## Minimum direct gap as a selection criterion for crystals of space group P-4m2

The aim is to identify which of 10 crystals of space group P-4m2 has a minimum direct gap of 2.703 eV within 0.090 eV. Candidates are calculated one after another with LDA in VASP. The following table lists the volume per atom of every candidate, as known from earlier calculations.

| candidate | volume per atom (Å³) |
|---|---|
| InBN2 | 9.7 |
| In6AsP5 | 25.2 |
| YTaO4 | 11.0 |
| AlBAs2 | 17.7 |
| AlBN2 | 7.9 |
| MgCdS2 | 22.9 |
| ZrTiO4 | 10.1 |
| Zn2SeS | 20.1 |
| AlBP2 | 15.5 |
| SiPbS4 | 22.4 |

Earlier results for crystals of space group P-4m2 show that those with a larger volume per atom mostly have a smaller minimum direct gap. This is used to guide the choice of candidates.

The calculation of Zn2SeS is carried out first and gives 1.585 eV. A smaller volume per atom is sought in the next candidate because the last result lies below the target. This leads to YTaO4, with 11.0 Å³, which gives 2.760 eV. The search ends here, since this crystal reaches the target of 2.703 eV within the tolerance after two runs.